## Matching a set effective electron mass within crystals of two elements

Candidates: 10 crystals of two elements. Target: an effective electron mass of 0.76 mₑ, within 0.02 mₑ. Method AM05, code Elk, one candidate per run. All calculations start from structures previously relaxed with PBEsol.

Candidates and their minimum direct gap, from prior calculations:

```
candidate,minimum direct gap (eV)
HfO2 (fluorite),3.761
AlAs (wurtzite),1.748
ZrO2 (fluorite),3.795
AlAs (zinc blende),1.942
TlBr (rock salt),1.955
Si2Ge (P-3m1),1.198
Si3Ge (P3m1),0.660
TlCl (rock salt),2.224
RbH (rock salt),2.840
ZnS (P6_3mc),2.242
```

Trend from earlier results, limited to crystals of two elements: larger minimum direct gap, mostly larger effective electron mass. Candidates are picked accordingly.

First calculated: Si2Ge, at 0.28 mₑ. Too low. The next choice is ZrO2, whose minimum direct gap is larger at 3.795 eV. It yields 0.76 mₑ. This crystal meets the criterion, so no further candidates are checked.